# Finding the biaxial strain in the (10-10) plane at which Ti (hcp) reaches a target density

The task is to bring the density of Ti (hcp) to 4.72 g/cm³, within 0.01 g/cm³, by changing the biaxial strain in the (10-10) plane. Each run is a HISS calculation in the unnamed code. Only a fixed set of settings can be used. These are -2.4, -1.2, 0, +1.2 and +2.4 %.

The first run, at 0 %, gives 4.65 g/cm³. With the value too low, and knowing that stretching a crystal usually lowers its density, we choose −2.4 %. This run gives 4.79 g/cm³.

By a straight line through the last two runs, the target lies near −1.2 %. The nearest setting is −1.2 %. It yields 4.72 g/cm³. It is within the tolerance. So three runs were enough to reach the target.